Sought: which of 14 crystals of space group Pnma has a minimum direct gap of 3.724 eV, within 0.200 eV. The minimum direct gap is calculated with PBE in VASP, one candidate at a time. For guidance, the already known mean atomic mass of every candidate is tabulated below.

| candidate | mean atomic mass (u) |
|---|---|
| CsSrBr3 | 92.05 |
| SrCaGe | 66.78 |
| Bi2Te3 | 160.15 |
| ScF3 | 25.49 |
| Ga2SiO5 | 30.94 |
| CaF2 | 26.02 |
| LuInO3 | 67.56 |
| Sb2Se3 | 96.09 |
| SrSnSe3 | 88.65 |
| BaH2 | 46.45 |
| Al2SiO5 | 20.26 |
| PbZrO3 | 69.28 |
| KCdCl3 | 51.57 |
| In2SiO5 | 42.21 |

The choice was guided by earlier results for crystals of space group Pnma: where the mean atomic mass is higher, the minimum direct gap is mostly smaller. First candidate: ScF3. Result: 5.744 eV. Above target, so the next candidate has a higher mean atomic mass: LuInO3 at 67.56 u, giving 2.473 eV. The last two results, joined by a straight line, point to a mean atomic mass of about 51.47 u. Nearest among those left is KCdCl3 (51.57 u), which gives 3.684 eV. The target of 3.724 eV is met by this crystal. The search is complete after three runs.